### Dependence of the density of Ca2SiO4 (I4/mmm) on biaxial strain in the (110) plane

The aim is to find the biaxial strain in the (110) plane at which the density of Ca2SiO4 (I4/mmm) reaches 3.845 g/cm³, within 0.010 g/cm³. This is determined by calculations with PBEsol in VASP. The setting can take only the values -1, 0, +1 and +2 %, and no others are available for calculation.

At 0 %, the first run yields 3.870 g/cm³. At this stage the result was too high. It is known that stretching a crystal usually lowers its density. Accordingly, the search moved to +1 %, where the calculated value was 3.811 g/cm³. The search ended without a matching setting. The results for 0 % and +1 %, adjacent among the available settings, bracket the target of 3.845 g/cm³, yet both lie outside the tolerance. The nearest result, 3.870 g/cm³, belongs to 0 %, and a straight line between the two results reaches the target at approximately +0.4 %.